Which of the crystals that contain magnesium has the wanted effective electron mass

We now ask which of 14 crystals that contain magnesium has an effective electron mass of 0.109 mₑ, within 0.010 mₑ. The effective electron mass is calculated with PBEsol+D3(BJ) in GPAW 26.7.0, one candidate at a time. All structures had first been relaxed with PBE, and the calculations were then done on those structures. The following table gives the minimum direct gap for each candidate, as obtained in earlier calculations.

<table>
<tr><th>candidate</th><th>minimum direct gap (eV)</th></tr>
<tr><td>SrMgCl4 (Cmc2_1)</td><td>4.72</td></tr>
<tr><td>SrMg2P2 (P-3m1)</td><td>2.08</td></tr>
<tr><td>SrMg2Sb2 (P-3m1)</td><td>1.50</td></tr>
<tr><td>Mg2Zn2TeSe3 (Cm)</td><td>1.31</td></tr>
<tr><td>MgSiAs2 (Pna2_1)</td><td>1.37</td></tr>
<tr><td>MgZn2CdS4 (Pm)</td><td>1.76</td></tr>
<tr><td>SrMg2Bi2 (P-3m1)</td><td>0.44</td></tr>
<tr><td>SrMg2As2 (P-3m1)</td><td>1.39</td></tr>
<tr><td>MgZnCd2O4 (Pm)</td><td>0.42</td></tr>
<tr><td>MgZnGa4O8 (F-43m)</td><td>2.68</td></tr>
<tr><td>Mg3Zn2CdO6 (Cm)</td><td>1.28</td></tr>
<tr><td>MgZn2CdS4 (P3m1)</td><td>1.46</td></tr>
<tr><td>Mg4Te3S (P-4m2)</td><td>1.98</td></tr>
<tr><td>Mg3Cd3Te5Se (P3m1)</td><td>1.03</td></tr>
</table>

In earlier results for crystals that contain magnesium, crystals whose minimum direct gap is larger mostly have an effective electron mass that is larger. This gives us a reasonable order in which to try the candidates. The first candidate is MgZnGa4O8, and its effective electron mass comes out as 0.239 mₑ. The result is above the target. We therefore choose a candidate with a smaller minimum direct gap, namely MgZn2CdS4 (P3m1) at 1.46 eV, and obtain 0.164 mₑ. The last two results give a linear estimate. The target should lie at a minimum direct gap of about 0.57 eV. Among those left, SrMg2Bi2 is closest at 0.44 eV. It yields 0.033 mₑ. A linear estimate gives a minimum direct gap of about 1.03 eV. Among the remaining candidates, Mg3Cd3Te5Se comes closest at 1.03 eV. It gives 0.108 mₑ. The result lies within the tolerance, which makes this the crystal sought. No further candidates need to be checked.